At which pressure does the lattice parameter a of Rh (fcc) come to 3.7499 Å, to within 0.0020 Å? Calculations with PET-OMAD-S in UPET are used to find out. Only the settings 0, 3, 6 and 12 GPa can be run.

At 0 GPa, the calculated value is 3.7777 Å.

The last value is too high. Because pressure usually shortens the lattice parameters, the search moves to 6 GPa. The result there is 3.7504 Å. This is within the tolerance, and the search ends.